One candidate at a time, HSE06@PBE calculations in GPAW 26.7.0 give the minimum direct gap of 12 crystals that contain palladium until one reaches 2.9 eV, within 0.1 eV. Structures come from an earlier relaxation with PBE. The mean atomic mass is already known for every candidate:

```
candidate,structure,mean atomic mass (u)
Cs2PdCl4,P4/mmm,73
Ca4PdO6,R-3c,33
Li2PdH4,I4/mmm,18
Rb4PdPtF12,R-3m,48
CdPdO2,Pmna,63
ZnPdO2,Pmna,51
HgPdO2,Pmna,85
KAgPdBr4,Pmmm,82
Li2Pd4BiAsO8,P4mm,53
Cs2PdAs2,Cmcm,104
MgPdO2,Pmna,41
Mg4PdO6,R-3c,27
```

In earlier results on crystals that contain palladium, mean atomic masses and minimum direct gaps mostly move in opposite directions: a higher mean atomic mass, a smaller minimum direct gap. That guides the choice.

1. Li2PdH4 comes first, with a minimum direct gap of 3.3 eV.
2. To bring the value down, the next candidate has a higher mean atomic mass: Ca4PdO6 (33 u). It returns 3.5 eV.
3. The rule of thumb fails for Ca4PdO6, whose result drifted from the target. More than mean atomic mass is at work. To bring the value down, the next candidate has a higher mean atomic mass: ZnPdO2 (51 u). It returns 2.8 eV.

That matches 2.9 eV within the tolerance, so this is the crystal.